The aim is to find the biaxial strain in its plane at which the minimum direct gap of GeSnSe4 (single layer) reaches 0.532 eV, within 0.008 eV. Calculations with LDA in GPAW 26.7.0 with local orbitals are used to answer this. Before these calculations, the structures had been relaxed with PBE. Calculations are available only at the settings 0, +0.8, +1.6 and +3.2 %.

The search begins at 0 %, where the result is 0.375 eV. The result of the first run, made at an end of the range, is too low. Only settings on one side are left, and +1.6 % comes next, giving 0.453 eV. A straight line fitted to the previous two runs crosses the target at about +3.22 %. The next calculation uses the closest available setting, +3.2 %, and yields 0.527 eV. This meets the target of 0.532 eV within the tolerance, and the search concludes after three runs.